Matching a target band gap within crystals of two elements

To find a band gap of 2.26 eV within 0.10 eV among 12 crystals of two elements, candidates are calculated one at a time with HSEsol in VASP. Before the calculations, each structure was relaxed with r2SCAN.

The table gives the known mean atomic mass of each candidate.

| candidate | structure | mean atomic mass (u) |
|---|---|---|
| GaN | rock salt | 42 |
| OsSi | P2_13 | 109 |
| NbS | I4_1md | 62 |
| BN | rock salt | 12 |
| GaAs | wurtzite | 72 |
| AlN | rock salt | 20 |
| SiS2 | Fd-3m | 31 |
| GeO2 | rutile | 35 |
| Mg2Si | antifluorite | 26 |
| FeTe | NiAs type | 92 |
| PbO2 | rutile | 80 |
| NbS | NiAs type | 62 |

Previous results for crystals of two elements link a higher mean atomic mass mostly to a smaller band gap, and the choice is based on this.

The first candidate, SiS2, gives 0.00 eV.

Being too low, the result calls for a lower mean atomic mass. BN, with 12 u, gives 2.22 eV.

It is thus the crystal sought, identified after two runs.